The task is to find which of 9 crystals that contain indium has an effective electron mass of 0.30 mₑ, to within 0.01 mₑ. We work through the candidates one by one. The calculations use mBJ in VASP 6.6.1. The relaxation of the structures was done beforehand, with r2SCAN. Earlier calculations give the minimum direct gap for each candidate. They are listed in the table below.

\begin{tabular}{lrr}
\hline
candidate & structure & minimum direct gap (eV) \\
\hline
YSc2InN4 & P4/mmm & 1.58 \\
InCdAsS & R3m & 1.20 \\
Ga2InN3 & R3 & 1.96 \\
Sc4AlIn3N8 & Pm & 2.21 \\
In2O3 & Ia-3 & 3.06 \\
YAlIn2N4 & Pmm2 & 1.40 \\
AlGaIn2Sb4 & P-4m2 & 0.72 \\
AlGa2InO6 & Cm & 4.17 \\
AlGaIn3N5 & R3m & 1.22 \\
\hline
\end{tabular}

Earlier results for crystals that contain indium show a trend. Those with a larger minimum direct gap mostly have a larger effective electron mass. I used this to choose the next candidate. For YSc2InN4, the first candidate, we get 0.26 mₑ. That value is too low. We move to a larger minimum direct gap and take Ga2InN3, whose minimum direct gap is 1.96 eV. The result is 0.19 mₑ. Ga2InN3 did not behave as expected. Its result is further from the target. This shows that minimum direct gap is not the only factor. We keep searching. Since the result is too low, we look for a larger minimum direct gap. In2O3 has 3.06 eV. Its result is 0.30 mₑ. This result is within the tolerance, so the search is over. This is the crystal we wanted.